Screening crystals of four elements for one particular mean nearest-neighbour distance

Among 10 crystals of four elements, we look for a mean nearest-neighbour distance of 2.00 Å, within 0.02 Å. Calculations with r2SCAN+D3(BJ)-ATM in the unnamed plane-wave code handle one candidate at a time.

For every candidate, the mean atomic mass is already known:

| candidate | structure | mean atomic mass (u) |
|---|---|---|
| Ba2TaBiO6 | R-3 | 76 |
| AlGaAg2O4 | R-3m | 47 |
| LaY3Al4O12 | Im-3m | 35 |
| KLaZnH6 | P3m1 | 28 |
| MgCdSeS | P3m1 | 62 |
| Ga2CuPSe2 | I-4m2 | 65 |
| Ti3ReSe3S5 | P3m1 | 61 |
| CaBiS2F | P4/nmm | 66 |
| Li2GaInO4 | C2/m | 33 |
| Ga3InSb3As | Amm2 | 96 |

Among crystals of four elements, a higher mean atomic mass usually goes with a larger mean nearest-neighbour distance. The search uses this as a guide.

Starting with Ga3InSb3As, we get 2.61 Å.

This is above the target. A candidate with a lower mean atomic mass should help, and AlGaAg2O4 has one, at 47 u. Its result is 1.99 Å.

It lies within the tolerance, so this is the crystal that was sought. The search took two runs.